## Tuning the mean nearest-neighbour distance of BN (single layer) through the share of B replaced by Al

The question was at which share of B replaced by Al the mean nearest-neighbour distance of BN (single layer) reached 1.80 Å, within 0.02 Å. We answered it with LDA calculations in GPAW 26.7.0. We could run the calculations at 0, 25, 50, 75 and 100 % and at no other settings.

The search began at 25 %, which gave 1.49 Å. That was too low. One run did not show which way to go, so we tried 50 %. It gave 1.52 Å. We had moved the right way, though not enough. A run at 100 % gave 1.79 Å. This was within the tolerance. The search stopped.